**Effective hole mass of AgNO2 (Imm2) as a function of strain along [100] under uniaxial stress**

The strain along [100] under uniaxial stress is sought at which the effective hole mass of AgNO2 (Imm2) comes to 1.713 mₑ, within 0.005 mₑ. The effective hole mass is calculated with rVV10 in the unnamed plane-wave code. Only the settings -1.2, 0, +1.2 and +2.4 % are available for calculation.

First result, at 0 %, is 1.701 mₑ. Since the value is too low and one run cannot show the direction, the next run is at +1.2 %. It gives 1.714 mₑ.

The target is 1.713 mₑ, and this result is within the tolerance. Total: two runs. Exact value 1.713 mₑ: at about +1.11 %, by interpolation between runs.